Calculations with PBE in CP2K 2026.2 were used to find the strain along [100] under uniaxial stress that brings the effective electron mass of Ba2ScTaO6 (Pmm2) to 0.774 mₑ within 0.020 mₑ. Calculations are available only at -3, -1.5, 0, +1.5 and +3 %.

At 0 %, the first calculation yields 0.677 mₑ.

Since the result falls short of the target and one run does not indicate the direction, a second calculation was made at +1.5 %. It yields 0.638 mₑ.

A linear estimate based on the last two runs gives about −3.7 %. Of the available settings, −3 % is closest. It yields 1.029 mₑ.

The target lies between the results at −3 % and 0 %, so the next run was made at −1.5 %, which gives 0.771 mₑ.

This value lies within the tolerance of the target, and the search stops here.

Interpolation between the runs places exactly 0.774 mₑ at about −1.52 %.

The complete set of runs, in the order performed, is given in the following table.

| strain (%) | electron mass (mₑ) |
|---|---|
| 0 | 0.677 |
| 1.5 | 0.638 |
| −3 | 1.029 |
| −1.5 | 0.771 |